Using GPAW and PBE, we sought the pressure at which the volume per atom of ZnCdTe2 (R3m) comes to 32.15 Å³, with a tolerance of 0.07 Å³. No setting other than 0, 0.5, 1 and 2 GPa can be run.

The first run, at 0 GPa, gives 32.53 Å³. 0.5 GPa is run next, because the value is too high and pressure lowers the volume per atom. It gives 32.12 Å³. The result is within tolerance, which ends the search after two runs. An interpolated setting of about 0.463 GPa would give exactly 32.15 Å³.